The search covers 13 phosphorus-doped crystals that contain arsenic, with the goal of a gap between filled and empty levels of 0.61 eV within 0.03 eV. One candidate at a time is calculated with PBEsol, run in VASP 6.6.1.

Previous calculations supply the distance to the site's neighbours of all candidates, as shown in the table below.

| candidate | crystal structure | defect | mean distance to neighbours (Å) |
|---|---|---|---|
| AlB2Sb2As | P3m1 | P-doped, cell of 24 atoms | 1.977 |
| Al2BAs3 | P3m1 | P-doped, cell of 24 atoms | 1.971 |
| CsY2AsC | P4mm | P-doped, cell of 30 atoms | 2.738 |
| GaIn2As3 | I-4m2 | P-doped, cell of 30 atoms | 2.483 |
| Ca4BiAs | I4mm | P-doped, cell of 30 atoms | 3.170 |
| As4Te3S3 | – | P-doped, sheet, cell of 20 atoms | 2.692 |
| AlIn2As3 | I-4m2 | P-doped, cell of 30 atoms | 2.484 |
| Al2SbAs | P-4m2 | P-doped, cell of 32 atoms | 2.424 |
| GaInAs2 | R3m | P-doped, cell of 28 atoms | 2.485 |
| SrIn2As2 | P6_3/mmc | P-doped, cell of 30 atoms | 2.637 |
| Ag3AsS3 | R3c | P-doped, cell of 28 atoms | 2.157 |
| Al5GaAs6 | Pmm2 | P-doped, cell of 24 atoms | 2.387 |
| AlBAs2 | I2_12_12_1 | P-doped, cell of 32 atoms | 2.022 |

Among phosphorus-doped crystals that contain arsenic, a larger distance to the site's neighbours has mostly gone together with a smaller gap between filled and empty levels in earlier results, and the search uses this as a guide.

1. The first candidate is P-doped SrIn2As2, and its gap between filled and empty levels comes out as 0.03 eV.
2. Since the last result is too low, P-doped AlBAs2 is chosen next for its smaller distance to the site's neighbours of 2.022 Å. The calculation gives 0.74 eV.
3. A straight line through the last two results puts the target at a distance to the site's neighbours of about 2.135 Å. Of the candidates left, P-doped Ag3AsS3 (2.157 Å) comes nearest, and it gave 0.87 eV.
4. The result for P-doped Ag3AsS3 moved away from the target, contrary to the rule of thumb, so the distance to the site's neighbours is evidently not all that counts. The search continues. To bring the value down toward the target, we move to a larger distance to the site's neighbours with P-doped Al5GaAs6, whose distance to the site's neighbours is 2.387 Å. Its result is 1.31 eV.
5. The calculation for P-doped Al5GaAs6 did not follow the rule of thumb, as its result lies further from the target. The distance to the site's neighbours is thus only a rough guide, and the search proceeds. As the result exceeds the target, we turn to a crystal with a larger distance to the site's neighbours, namely P-doped GaInAs2 (2.485 Å), which yields 0.00 eV.
6. A straight line through the last two results puts the target at a distance to the site's neighbours of about 2.439 Å. Of the crystals left, P-doped Al2SbAs comes nearest (2.424 Å), and it gives 0.61 eV.

This crystal is therefore the one that was looked for, and the search ends here.